The task is to find, among 12 crystals that contain beryllium, one whose density is 3.19 g/cm³ to within 0.10 g/cm³. Each candidate is calculated separately with PBE in VASP 6.6.1. Below, each candidate is listed with its mean atomic mass, which is known beforehand.

\begin{tabular}{lr}
\hline
candidate & mean atomic mass (u) \\
\hline
BePbS2 (R-3m) & 70 \\
BeSnP2 (I-42d) & 47 \\
BeInAs (P6\_3/mmc) & 66 \\
Zn2Be (Amm2) & 47 \\
ZrBe5 (R32) & 23 \\
MgBeTe4 (P2\_1/c) & 91 \\
Be4CdSe4S (Imm2) & 50 \\
BeBi3PS4 (P-43m) & 88 \\
LaBe2N2Cl (P-6m2) & 37 \\
Be2SiGeAs4 (I-4) & 52 \\
Li2Be2SiS (P4mm) & 15 \\
BeGa2P2S (P-6m2) & 40 \\
\hline
\end{tabular}

The choice is guided by earlier results for crystals that contain beryllium, in which a higher mean atomic mass mostly comes with a higher density.

We begin with Li2Be2SiS. Its density comes out as 1.87 g/cm³. To bring the value up, we pick a crystal whose mean atomic mass is higher: BeGa2P2S, at 40 u. The result is 3.44 g/cm³. A straight line through the last two results puts the target at a mean atomic mass of about 36 u. Among the remaining candidates, LaBe2N2Cl comes nearest, with 37 u, and gives 4.72 g/cm³. The result for LaBe2N2Cl moved away from the target, against the rule of thumb, so the mean atomic mass is not all that counts. The search continues. To bring the value down, we pick a crystal whose mean atomic mass is lower: ZrBe5, at 23 u. The result is 3.23 g/cm³. Since this result lies within the tolerance, this crystal is the one sought.